The task is to find the biaxial strain in the (001) plane at which TiO2 (P2_1/c) has a mean nearest-neighbour distance of 1.8927 Å, to within 0.0020 Å. I use PBEsol in VASP for the runs. The workflow only runs at a fixed set of settings, so I can choose among -1.6, -0.8, 0, +0.8 and +1.6 % and no other values.

The run at −0.8 % comes first and gives 1.9034 Å.

The value so far is too high. Since stretching a crystal usually moves its atoms apart, I moved to −1.6 %, which gave 1.8933 Å. With that, the target is met and no further runs are needed.